Determination of the biaxial strain in the (001) plane at which SrLi2Nb2O7 (I4/mmm) reaches a target volume per atom

Objective: find the biaxial strain in the (001) plane at which the volume per atom of SrLi2Nb2O7 (I4/mmm) reaches 12.411 Å³ within 0.020 Å³. Each run is a PET-OMat-S calculation in UPET 0.3.1. Runs are available only at the following settings: -2, -1, 0, +1 and +2 %.

Run 1, at +2 %: 12.485 Å³.

Because stretching a crystal usually gives it more volume, and the value obtained so far is too high, the search moves to 0 %. This run gives 12.331 Å³.

A straight line through the last two runs reaches the target at about +1.0 %. The nearest available setting is +1 %, which gives 12.406 Å³.

This is within the tolerance, and the search ends.